## Finding the biaxial strain in the (0001) plane that gives SiSn (P-6m2) the wanted volume per atom

The task is to determine the biaxial strain in the (0001) plane that brings the volume per atom of SiSn (P-6m2) to 26.73 Å³ ± 0.05 Å³, by calculations with r2SCAN in VASP 6.6.1. No setting other than -2.4, -1.6, -0.8 and 0 % is available for a run.

Starting at 0 %, the calculation returns 27.12 Å³.

So far the result is too high. It is known that stretching a crystal usually gives it more volume. The search therefore moves to -1.6 %, which gives 26.40 Å³.

By a linear estimate from the two most recent runs, the target lies at about -0.87 %. At -0.8 %, the nearest available setting, the result is 26.76 Å³.

With the target at 26.73 Å³, the result falls within the tolerance. The search therefore stops.